At which biaxial strain in the (100) plane does the density of ZrHf3O8 (P-4m2) reach 9.62 g/cm³, within 0.02 g/cm³? Calculations with PBEsol in VASP answer this. Calculations can be run at 0, +1, +2 and +3 % and at no other settings.

The first run, at +1 %, gives 9.49 g/cm³.

The current value is too low. Since stretching a crystal usually lowers its density, the next run uses 0 %, which gives 9.61 g/cm³. With this result inside the tolerance, the search for 9.62 g/cm³ is complete.